The task is to find which of 10 crystals that contain aluminium has a formation energy of −0.6104 eV/atom, within 0.0200 eV/atom. The formation energy is calculated for one candidate at a time with SevenNet-0 in SevenNet. The following table lists the mean atomic mass, already known, for each candidate.

| candidate | structure | mean atomic mass (u) |
|---|---|---|
| Ti3AlRu8 | R3m | 81.60 |
| ZrAlW2C4 | C2/m | 66.74 |
| AlIn6As7 | I-4m2 | 88.60 |
| AlGa3As2P2 | Cm | 55.99 |
| NbAlCoIr | P4mm | 92.76 |
| Al4SbAs3 | P-43m | 56.81 |
| AlInSbAs | P3m1 | 84.62 |
| AlGaIn2S6 | R3 | 51.87 |
| AlNi12Si2Ge | I4/mmm | 53.76 |
| AlInBiP | R3m | 95.44 |

Within crystals that contain aluminium, earlier results associate a higher mean atomic mass mostly with a higher formation energy, which guides the choice.

1. For the first candidate, AlGa3As2P2, the formation energy comes out as −0.4338 eV/atom.
2. As the result lies above the target, AlGaIn2S6 is chosen next for its lower mean atomic mass of 51.87 u. It yields −0.6202 eV/atom.

This lies within the tolerance, which identifies this crystal as the one sought.